### Exercise: matching a maximum zone-centre phonon frequency without LO shift within a set of crystals of space group P6_3mc that contain sulfur

Suppose a maximum zone-centre phonon frequency without LO shift of 616.35 cm⁻¹ is required, within 7.00 cm⁻¹. Which of 11 crystals of space group P6_3mc that contain sulfur provides it? We calculate candidates one at a time, using GPAW 26.7.0 with PBEsol.

For each candidate, the mean nearest-neighbour distance from earlier calculations is listed here.

| candidate | mean nearest-neighbour distance (Å) |
|---|---|
| Li6ZnS4 | 2.37 |
| MgHgS2 | 2.48 |
| Hg2SeS | 2.58 |
| ZnS | 2.32 |
| ZnHgS2 | 2.38 |
| Mg2SeS | 2.48 |
| Zn2SeS | 2.35 |
| ZnPbS2 | 2.44 |
| HgS | 2.55 |
| ZnBeS2 | 2.16 |
| Cd2SeS | 2.55 |

Since earlier results for crystals of space group P6_3mc that contain sulfur show that a larger mean nearest-neighbour distance mostly comes with a lower maximum zone-centre phonon frequency without LO shift, the mean nearest-neighbour distance serves as a guide. Starting with Cd2SeS, the calculation gives a maximum zone-centre phonon frequency without LO shift of 287.77 cm⁻¹. As the value falls short of the target, the next candidate should have a smaller mean nearest-neighbour distance. This is ZnBeS2, at 2.16 Å, which gives 619.84 cm⁻¹. That result matches the target of 616.35 cm⁻¹, and the search stops after two runs.